The strain along [0001] under uniaxial stress at which Lu (hcp) reaches a target c-axis Drude plasma energy

We ask at which strain along [0001] under uniaxial stress the c-axis Drude plasma energy of Lu (hcp) reaches 5.711 eV within 0.020 eV, and answer this with PBEsol calculations in the unnamed plane-wave code. We compute this quantity only at -2, -1, 0, +1 and +2 %.

The first run, at 0 %, gives 5.537 eV. Being too low, this result needs a second run to indicate the direction. At +1 %, we obtain 5.438 eV. A linear estimate from the last two runs puts the target near −1.8 %, so we run at −2 %, the closest available setting, and obtain 5.724 eV. The run at −2 % gives 5.724 eV and meets the target of 5.711 eV, after three runs in total.